This entry searches for the pressure at which the mean nearest-neighbour distance of Si3Ge3N8 (Pm) is 1.7552 Å, allowing 0.0007 Å. MACE-MPA-0 calculations in MACE 0.3.16 supply the values. For reference, the settings that can be run are 0, 2, 4 and 6 GPa. Values in between cannot be computed directly.

Starting at 4 GPa, the calculation gives 1.7595 Å. The value so far is too high. Since pressure usually brings the atoms closer together, the next run moves to 6 GPa, which gives 1.7550 Å. With this result inside the tolerance, the search is complete after two runs. An interpolation between runs gives about 5.91 GPa for exactly 1.7552 Å.